Among 9 crystals of space group P-3m1 that contain arsenic, a crystal with a minimum optical phonon frequency of 60.3 cm⁻¹ is sought, with a tolerance of 2.0 cm⁻¹. Each candidate is calculated in turn, using PBE in VASP. The table below gives the known mean atomic mass for every candidate.

<table>
<tr><th>candidate</th><th>mean atomic mass (u)</th></tr>
<tr><td>Hf2As2S</td><td>108</td></tr>
<tr><td>CaBe2As2</td><td>42</td></tr>
<tr><td>CaMg2As2</td><td>48</td></tr>
<tr><td>SrCd2As2</td><td>92</td></tr>
<tr><td>CoAuAs2</td><td>101</td></tr>
<tr><td>BaMg2As2</td><td>67</td></tr>
<tr><td>SrMg2As2</td><td>57</td></tr>
<tr><td>CoAgAs2</td><td>79</td></tr>
<tr><td>CoNiAs2</td><td>67</td></tr>
</table>

Within crystals of space group P-3m1 that contain arsenic, earlier results show a trend. Those whose mean atomic mass is higher mostly have a minimum optical phonon frequency that is lower. This trend guides which candidate is taken next.

The search starts with Hf2As2S, which gives 33.6 cm⁻¹. Since the result is too low, SrCd2As2 is chosen next for its lower mean atomic mass of 92 u. It yields 59.0 cm⁻¹. This value is within the tolerance. The search thus ends after two runs with this crystal.